Among 13 crystals of space group I4/mmm that contain cobalt, the task is to find one with a basal-plane product of resistivity and mean free path of 9.33 ×10⁻¹⁶ Ω m², within 0.40 ×10⁻¹⁶ Ω m². The basal-plane product of resistivity and mean free path is calculated with PBEsol in VASP, one candidate at a time. For each candidate, the volume per atom has been calculated before. These values are collected in the table below.

```
candidate	volume per atom (Å³)
KCo2Se2	18.90
Al4Co	14.31
InCo2Ni	12.53
Co4Ir	11.19
Al2Co2Cu	11.83
CaCo2P2	13.60
TlCo2Se2	18.84
LaCo2P2	15.37
Fe2CoPt	12.14
CoNiPt2	12.88
YCo2Ge2	15.25
Fe2CoNi	10.77
FeCo2Ni	10.58
```

In earlier results for crystals of space group I4/mmm that contain cobalt, the volume per atom and the basal-plane product of resistivity and mean free path mostly rise together, so that a larger volume per atom tends to mean a larger basal-plane product of resistivity and mean free path. The candidates are picked with this in mind.

The first candidate is Co4Ir, and its basal-plane product of resistivity and mean free path comes out at 4.99 ×10⁻¹⁶ Ω m². Since the value is too low, the next choice is Al4Co, with a larger volume per atom of 14.31 Å³. The result is 9.30 ×10⁻¹⁶ Ω m². This crystal meets the requirement, and the search ends here.